Using vdW-DF-cx in VASP, we search for the pressure at which the lattice parameter c of TiAl (P4/mmm) equals 4.023 Å to within 0.004 Å. We should keep in mind that runs are possible only at 0, 2, 4, 6 and 8 GPa.

The search opens with a run at 0 GPa, which gives 4.049 Å. To correct a value that is too high, we use the fact that pressure usually shortens the lattice parameters. It points to 2 GPa as the next setting, for which we find 4.026 Å. The result therefore lies close enough to the target of 4.023 Å, and we stop after two runs.